Task: find the biaxial strain in the (0001) plane that gave ZrSn3S8 (R-3m) a density of 4.33 g/cm³, to within 0.01 g/cm³. The calculations were done with PBEsol in GPAW. Runs could be carried out only at -1.5, 0, +1.5 and +3 %, so the search was restricted to these settings.

Starting at 0 %, we found 4.23 g/cm³.

Given a value that was too low, and given that stretching a crystal usually lowers its density, the search moved to -1.5 %. The calculation returned 4.33 g/cm³.

This fell within the tolerance, so the search was complete after two runs.